## Screening point defects in crystals that contain scandium for a target substitution energy

Out of 13 point defects in crystals that contain scandium, I want one whose substitution energy comes to 2.5 eV within 0.3 eV. The calculations use PBEsol in the unnamed plane-wave code, and I do them for one candidate at a time. For each candidate, the change in volume per atom is known from earlier calculations:

| candidate | crystal structure | defect | change in volume (%) |
|---|---|---|---|
| ScB2 | P6/mmm | Mg-doped, cell of 24 atoms | −0.39 |
| ScVO4 | I4_1/amd | S-doped, cell of 36 atoms | 3.18 |
| ScZnInO4 | R3m | Al-doped, cell of 28 atoms | −2.92 |
| Sc3B5As8 | Pm | Se-doped, cell of 32 atoms | 1.02 |
| Sc2Ge2O7 | C2/m | Bi-doped, cell of 33 atoms | 2.08 |
| Sc2GaIn2N5 | R3m | C-doped, cell of 40 atoms | 0.57 |
| ScGaSiGeO7 | P1 | B-doped, cell of 44 atoms | −2.76 |
| ScAgGe | P-62m | Al-doped, cell of 54 atoms | 0.08 |
| Sc6InCd | P-6m2 | Zr-doped, cell of 24 atoms | −0.26 |
| Sc4InN5 | C2/m | C-doped, cell of 30 atoms | 0.74 |
| Sc3InO | Pm-3m | S-doped, cell of 35 atoms | 3.47 |
| YSc2InN4 | I-4m2 | Sn-doped, −0.75% biaxial strain in the (001) plane, cell of 40 atoms | −0.30 |
| Sc7Cl10 | C2/m | O-doped, cell of 34 atoms | −1.08 |

I picked the candidate using earlier results for point defects in crystals that contain scandium, where the substitution energy is mostly higher when the change in volume per atom is larger.

The first calculation, for S-doped ScVO4, gives a substitution energy of 4.0 eV.

Above the target, so next comes Bi-doped Sc2Ge2O7, whose change in volume per atom is smaller at 2.08 %. It gives 4.0 eV.

That is too high, so the next candidate should have a smaller change in volume per atom. I chose C-doped Sc4InN5, whose change in volume per atom is 0.74 %. It gives 4.1 eV.

This is against the rule of thumb: C-doped Sc4InN5 lies further from the target than before. Other factors besides change in volume per atom play a part, so I keep searching. Since the result is above the target, I picked a crystal with a smaller change in volume per atom: Mg-doped ScB2, at −0.39 %. It gives 2.4 eV.

This is the crystal I was looking for, so the search ends here.